At which biaxial strain in the (010) plane does the minimum direct gap of AlGaO3 (C2/m) come to 4.5 eV, within a tolerance of 0.1 eV? This is established through calculations with HSE06@PBE using GPAW. The calculations rest on crystal structures obtained beforehand by relaxation with PBE. For this purpose, computations are limited to the values -1.2, 0, +1.2 and +2.4 %.

A first calculation is carried out at 0 % and returns 4.8 eV. The result lies above the target. Since one run alone does not show which way to go, a further calculation follows at +1.2 %. It yields 4.7 eV. The last step went in the right direction but not far enough. The next run is therefore made at +2.4 %, further along, and gives 4.5 eV. The result is therefore close enough to the target of 4.5 eV, and the search ends after three runs.